The target is a minimum direct gap of 4.095 eV, within 0.100 eV, among 14 crystals that contain nitrogen. The minimum direct gap is obtained for one candidate at a time from r2SCAN+D4 calculations in VASP. Prior to these calculations, all structures were relaxed with PBEsol. Prior to the search, the mean atomic mass of each candidate is known. These values are given below.

| candidate | structure | mean atomic mass (u) |
|---|---|---|
| Al5GaN6 | P3m1 | 24.1 |
| Si3N4 | Fd-3m | 20.0 |
| AlB2N3 | Imm2 | 15.1 |
| GaN | wurtzite | 41.9 |
| AlIn2N3 | Imm2 | 49.8 |
| Sr2HN | R-3m | 47.6 |
| InAlN2 | R3m | 42.5 |
| GaIn3N4 | P6_3mc | 58.8 |
| GaInN2 | P3m1 | 53.1 |
| Sr2CN2Cl2 | C2/m | 40.9 |
| La2I2NCl | P-4m2 | 96.8 |
| AlGa2BN4 | P-42m | 29.2 |
| Al3InN4 | P3m1 | 31.5 |
| Al2GaInN4 | Cm | 36.8 |

Within crystals that contain nitrogen, earlier results show a smaller minimum direct gap mostly accompanying a higher mean atomic mass, which guides the selection. Starting with Sr2HN, the calculation gives a minimum direct gap of 2.145 eV. As the value falls short of the target, the next candidate is chosen with a lower mean atomic mass. This is Si3N4 (20.0 u), which yields 4.027 eV. This identifies the crystal sought, after two runs.